# Screening crystals of space group Pnma for a target mean nearest-neighbour distance

Using r2SCAN in the unnamed code, the mean nearest-neighbour distance is calculated for candidates from 16 crystals of space group Pnma in turn until one lies within 0.04 Å of 2.56 Å.

Each candidate's mean atomic mass is known beforehand and is given in the table below.

```
candidate,mean atomic mass (u)
BiAsSe,121
CoSi,44
NiGe,66
Sb2Se3,96
CsSnBr3,98
Al2Ru,52
MoAs,85
ZnSnO3,46
CaVO3,28
Bi2Se3,131
BaPb2,184
CoB,35
ScBiO3,60
CaGaPt,102
As2Se3,77
LiFeAsO4,29
```

Earlier results for crystals of space group Pnma show that those with a higher mean atomic mass mostly have a larger mean nearest-neighbour distance. This guides the choice of the next candidate.

CsSnBr3 is calculated first and gives 3.02 Å.

To bring the value down, Al2Ru is calculated next, with a lower mean atomic mass of 52 u. It yields 2.56 Å.

The value falls inside the tolerance. This is the crystal the search was for.